**Maximum zone-centre phonon frequency without LO shift of MoN (P6_3/mmc) as a function of biaxial strain in the (0001) plane**

This section finds the biaxial strain in the (0001) plane giving MoN (P6_3/mmc) a maximum zone-centre phonon frequency without LO shift of 626.5 cm⁻¹, within 1.0 cm⁻¹, using PET-OMAD-S calculations in UPET. The data set contains runs at -2.4, -1.6, -0.8 and 0 % and at no other settings.

The search starts at -1.6 %, which gives 631.3 cm⁻¹. This is too high. A single run does not show which direction lowers the value, so a second run is made at 0 %. It gives 618.2 cm⁻¹. A straight line through the last two runs reaches the target at about -1.01 %. The nearest available setting is -0.8 %, which gives 626.5 cm⁻¹. This value meets the target within the tolerance, and the search is finished after three runs.

The runs described above are listed below in the order in which they were made.

| strain (%) | max. phonon at Γ, no LO shift (cm⁻¹) |
|---|---|
| -1.6 | 631.3 |
| 0 | 618.2 |
| -0.8 | 626.5 |